**A screen of films with (010) faces by ionisation energy**

Which of 12 films with (010) faces has an ionisation energy of 5.429 eV, within 0.100 eV? This is answered by calculating the ionisation energy of one candidate at a time, with r2SCAN+rVV10 in VASP. Structural relaxation was done beforehand with PBE, and the values here were calculated on those structures.

For each candidate, the band gap is already known from previous calculations. These values are listed below.

| candidate | crystal structure | film | band gap (eV) |
|---|---|---|---|
| Ba2PdO3(010) | Immm | 4.1 Å | 1.051 |
| GeSnS2(010) | Cm | 7.9 Å | 1.202 |
| B2AsN(010) | C2/m | 6.5 Å | 0.343 |
| MgSiP2(010) | Pna2_1 | 8.1 Å | 1.821 |
| Ge2Sb2Te5(010) | Cm | 12.2 Å | 0.583 |
| AlIn3P4(010) | Cm | 8.3 Å | 1.709 |
| Al4SbAsP2(010) | Cm | 6.1 Å | 0.398 |
| LiPbIO(010) | C2/m | 8.1 Å | 3.069 |
| GeSnO4(010) | Cmmm | 13.3 Å | 1.207 |
| SnSiO4(010) | Cmmm | 6.5 Å | 1.996 |
| Ga3SbP2(010) | Imm2 | 12.2 Å | 0.679 |
| Zn4SeS3(010) | Cm | 3.9 Å | 3.145 |

Among films with (010) faces, earlier results suggest that a larger band gap mostly goes with a higher ionisation energy. The search uses this to choose the next candidate.

1. For the first candidate, LiPbIO(010), the calculation gives 5.609 eV.
2. That is above the target. The next candidate therefore has a smaller band gap: SnSiO4(010), at 1.996 eV, which gives 7.895 eV.
3. Contrary to the rule of thumb, SnSiO4(010) moved the result away from the target. The band gap alone does not decide the outcome, and the search goes on. To bring the result down, the search picks a crystal with a smaller band gap: B2AsN(010) (0.343 eV). It gives 5.209 eV.
4. A linear estimate from the last two results places the target near a band gap of 0.478 eV. The closest remaining candidate is Al4SbAsP2(010), at 0.398 eV. It gives 5.492 eV.

This crystal fits the search, and no further candidates are needed.